Calculations with PBEsol in GPAW 26.7.0 locate the biaxial strain in the (0001) plane that brings the maximum atomic spin moment of FeNi (R-3m) to 2.47 μB, within 0.01 μB. Results are available solely for 0, +0.5, +1 and +1.5 %.

A first calculation at 0 % yields 2.38 μB. The next run uses +1 % and gives 2.44 μB. It lies on the only remaining side, because the first run, at an extreme setting, was too low. A linear estimate places the target at about +1.50 %. The run at the nearest setting, +1.5 %, yields 2.47 μB. As this lies within the tolerance, no further runs are needed. The search took three runs.